We want to know the biaxial strain in the (0001) plane for which the density of NaCoO2 (R-3m) comes to 5.053 g/cm³ within 0.005 g/cm³. Calculations with PET-OMAD-S, carried out in UPET 0.3.1, will tell us. The set of possible settings is fixed: runs can be made at -0.5, 0, +0.5 and +1 %, but not at any other value.

We begin with a run at 0 %, which gives 5.086 g/cm³. Our current result is too high, and we know that stretching a crystal usually lowers its density. This tells us which side of the range to search, and the next run, with +1 %, gives 5.019 g/cm³. If we draw a straight line through the two most recent results, it meets the target near +0.49 %. We therefore run at +0.5 %, the closest setting we can use, and get 5.055 g/cm³. That is close enough to the target of 5.053 g/cm³, and the search stops after three runs.